Task: among 12 crystals that contain vanadium, find one with a volume per atom of 6.3 Å³, within 0.3 Å³. I compute one candidate at a time, using revPBE in GPAW 26.7.0. Each candidate with its known mean atomic mass:

```
candidate  structure  mean atomic mass (u)
Ta2NbVC2        P3m1                    88
VH2         fluorite                    18
VAl          WC type                    39
Ta2VMoC2        P3m1                    89
VH         rock salt                    26
TiTa2VC2        P3m1                    81
TaVN            P3m1                    82
VGaC2           P3m1                    36
VW              Cmmm                   117
VFe        CsCl type                    53
NbVC2          P-6m2                    42
VN         rock salt                    32
```

For crystals that contain vanadium, I know from earlier results that the volume per atom is mostly larger when the mean atomic mass is higher. I pick candidates accordingly.

1. Starting with VN: 8.9 Å³.
2. Too high. Moving to a lower mean atomic mass, the next choice is VH2 (18 u), which yields 6.4 Å³.

This crystal meets the target. Done after two runs.